The effective hole mass of La2Sn2O7 (Fd-3m) as a function of biaxial strain in the (001) plane

The aim is to find, by calculation with PBEsol in VASP 6.6.1, the biaxial strain in the (001) plane for which the effective hole mass of La2Sn2O7 (Fd-3m) equals 0.95 mₑ within 0.01 mₑ. Calculations are available at -4.5, -3, -1.5 and 0 % and at no other settings.

At 0 %, the starting point, the result is 1.07 mₑ. The first run was placed at one end of the range of settings, and its result came out too high. Only settings on one side are left to try, so the search moves to -3 %, which gives 0.98 mₑ. Fitting a straight line to the last two runs gives an estimate of about -4.0 % for the target. With -4.5 % as the nearest available setting, the result is 0.95 mₑ. With this result inside the tolerance, the search stops here, having taken three runs.